The aim is to find, among 11 crystals that contain manganese, one whose volume per atom is 20.03 Å³ within 0.20 Å³. Candidates are done one at a time, with PBEsol in VASP. Known beforehand is the mean atomic mass of every candidate:

\begin{tabular}{lrr}
\hline
candidate & structure & mean atomic mass (u) \\
\hline
Mn3Zn4Ni & Cmmm & 60.63 \\
Mn2FeCo & Immm & 56.16 \\
MnZnO2 & Cm & 38.08 \\
MnCoAs2P2 & P2/m & 54.28 \\
TiMn2BiO6 & R3 & 46.27 \\
Mn4Te3Se & P-6m2 & 85.19 \\
Mn2Fe2CoNi3 & P4mm & 57.07 \\
MnPd2Ge & Heusler & 85.10 \\
MnN & NiAs type & 34.47 \\
MnRu2Si & Heusler & 71.29 \\
MnPt7 & Cmmm & 177.56 \\
\hline
\end{tabular}

Earlier results for crystals that contain manganese show that a higher mean atomic mass mostly goes with a larger volume per atom. This guides the choice among the candidates.

The first calculation, for MnRu2Si, gives 12.49 Å³.

That is too low. The next candidate has a higher mean atomic mass. It is Mn4Te3Se, at 85.19 u, and it gives 20.07 Å³.

This crystal meets the target of 20.03 Å³. The search stops here.